Using VASP with PBEsol, a series of runs is made to locate the biaxial strain in the (001) plane at which the maximum zone-centre phonon frequency without LO shift of CdS (zinc blende) matches 234.07 cm⁻¹ to within 0.20 cm⁻¹. Calculations can be run only at the following settings: -1.2, 0, +1.2 and +2.4 %.

The first run, at 0 %, gives 234.70 cm⁻¹.

This is above the target, and a single run does not show which way to move, so a second run is made at -1.2 %. It gives 241.89 cm⁻¹.

The change was in the wrong direction. A run on the opposite side, at +1.2 %, gives 234.14 cm⁻¹.

This run, at +1.2 %, gives 234.14 cm⁻¹, which is close enough to 234.07 cm⁻¹. The search took three runs.